A crystal with a band gap of 2.078 eV (tolerance 0.300 eV) is sought among 9 crystals that contain carbon. Each candidate is calculated in turn, using HISS in the unnamed plane-wave code. Prior to these calculations, all structures had been relaxed with r2SCAN+rVV10. Already available for all candidates is the mean atomic mass:

<table>
<tr><th>candidate</th><th>mean atomic mass (u)</th></tr>
<tr><td>Se2C (Pa-3)</td><td>57</td></tr>
<tr><td>CS2 (rutile)</td><td>25</td></tr>
<tr><td>CO2 (R-3c)</td><td>15</td></tr>
<tr><td>CO2 (rutile)</td><td>15</td></tr>
<tr><td>CS2 (Pa-3)</td><td>25</td></tr>
<tr><td>CO2 (P4_2/mnm)</td><td>15</td></tr>
<tr><td>CO2 (fluorite)</td><td>15</td></tr>
<tr><td>Te2C (Pa-3)</td><td>89</td></tr>
<tr><td>CO2 (Cmce)</td><td>15</td></tr>
</table>

Among crystals that contain carbon, earlier results indicate that a higher mean atomic mass mostly goes with a smaller band gap. The choice of candidates was guided by this.

The first candidate is CO2 (R-3c). Its band gap comes out as 9.528 eV. This is too high, so a crystal with a higher mean atomic mass is taken next: Se2C, with 57 u. It gives 3.401 eV. The value exceeds the target. A higher mean atomic mass is chosen, that of Te2C (89 u), giving 1.868 eV. With this result the search ends, since this crystal is the one being looked for.